We want to find the pressure that brings the mean nearest-neighbour distance of GaAl3N4 (P-43m) to 1.857 Å, give or take 0.002 Å, using PBEsol in VASP 6.6.1. Runs can be done at 0, 4, 8, 12 and 16 GPa, but not at any setting in between or beyond.

At 8 GPa, the first result is 1.878 Å. The current result is too high. Given that pressure usually brings the atoms closer together, the setting 12 GPa is the sensible next step, and it yields 1.868 Å.

Drawing a straight line through the last two points puts the target near 16.4 GPa, so we run at 16 GPa, the closest setting available, and get 1.858 Å. This result is close enough, so no further runs are needed.